**Target mean nearest-neighbour distance of BeNi (CsCl type) via control of share of Be replaced by Al**

Target: mean nearest-neighbour distance of BeNi (CsCl type) equal to 2.495 Å, tolerance 0.010 Å. Variable: share of Be replaced by Al. Method: SevenNet-0. Program: SevenNet. Runs are available only at the following settings: 0, 33.3, 66.7 and 100 %.

The first run is made at 33.3 % and gives 2.277 Å. This is below the target. One run does not show in which direction to move, so a second run is made at 0 %. It gives 2.255 Å. The value moved away from the target, so the setting is changed to the other side, 100 %. Result: 2.499 Å. This is within the tolerance, and the search ends. An interpolated estimate for reaching exactly 2.495 Å is 98.8 %.